Crystals of space group I-42m: selection by elastic constant C12

The task is to find which of 12 crystals of space group I-42m has an elastic constant C12 of 56.3 GPa, within 1.0 GPa. Single-candidate runs with r2SCAN in VASP are used. Values of the mean nearest-neighbour distance from earlier calculations are given for each candidate in the table below.

```
candidate   mean nearest-neighbour distance (Å)
Ga2CdPbAs4                                2.532
NbCu3S4                                   2.292
TiCdCu2Se4                                2.449
AlCd2AgTe4                                2.707
Cu2HgBr4                                  2.479
In4AsP3                                   2.567
Cu2HgSiS4                                 2.239
ScGaAg2S4                                 2.375
Mg2AlCuTe4                                2.666
NbCu3Te4                                  2.588
NbCu3Se4                                  2.413
Si7Sn                                     2.383
```

In earlier results for crystals of space group I-42m, mean nearest-neighbour distance and elastic constant C12 mostly move in opposite directions, with a larger mean nearest-neighbour distance corresponding to a lower elastic constant C12. Candidates are chosen accordingly.

Starting with NbCu3S4 gives 75.3 GPa. This is too high, so a crystal with a larger mean nearest-neighbour distance is next: Cu2HgBr4, with a mean nearest-neighbour distance of 2.479 Å. It gives 21.1 GPa. From the last two results, a linear estimate places the target at a mean nearest-neighbour distance of about 2.358 Å. The candidate nearest to this is ScGaAg2S4, with a mean nearest-neighbour distance of 2.375 Å. It gives 65.8 GPa. A straight line through the last two results puts the target at a mean nearest-neighbour distance of about 2.397 Å. Of the remaining candidates, Si7Sn comes nearest (2.383 Å). It gives 56.7 GPa. This meets the target within the tolerance, and the search among the crystals ends here.